At which pressure does the lattice parameter c of Ti5Te4 (I4/m) equal 3.627 Å, within 0.001 Å? The question is answered by PBEsol calculations in GPAW 26.7.0. Calculations can be carried out only at the following settings: 0, 0.5, 1 and 1.5 GPa.

Starting at 0 GPa, the calculation gives 3.649 Å. At this stage the result was too high. It is known that pressure usually shortens the lattice parameters. Accordingly, the search moved to 1 GPa, where the calculated value was 3.631 Å. The change was in the right direction but insufficient. Continuing to 1.5 GPa gives 3.624 Å. Between the adjacent settings 1 GPa and 1.5 GPa the calculated value passes the target of 3.627 Å, but neither result is within the tolerance. Interpolating linearly gives an estimated setting of about 1.29 GPa. The closest result obtained is that for 1.5 GPa, 3.624 Å.